### A search of crystals that contain nitrogen for a chosen band gap

Which of 9 crystals that contain nitrogen comes to a band gap of 4.08 eV, give or take 0.20 eV? To find out, revPBE+D3(BJ) calculations in Quantum ESPRESSO are run for one candidate at a time. The crystal structures used here had been relaxed beforehand with PBE. The candidates are listed below together with their known mean atomic mass.

| candidate | structure | mean atomic mass (u) |
|---|---|---|
| Al3InAs2N2 | P3m1 | 47 |
| AlN | wurtzite | 20 |
| Si3N4 | Fd-3m | 20 |
| Al3Sb2N | P3m1 | 56 |
| CuGe2N3 | Cmc2_1 | 42 |
| Si3N4 | I-43d | 20 |
| Si2N2O | Cmc2_1 | 20 |
| GaAl3N4 | P6_3mc | 26 |
| GaAlN2 | P-4m2 | 31 |

Earlier results for crystals that contain nitrogen show that those with a higher mean atomic mass mostly have a smaller band gap, and this guides the choice of candidates. The first candidate is CuGe2N3, with a calculated band gap of 0.00 eV. The value is too low, which points to a lower mean atomic mass. The next choice, AlN at 20 u, yields 4.12 eV. With this the result falls inside the tolerance, which identifies the crystal that was looked for.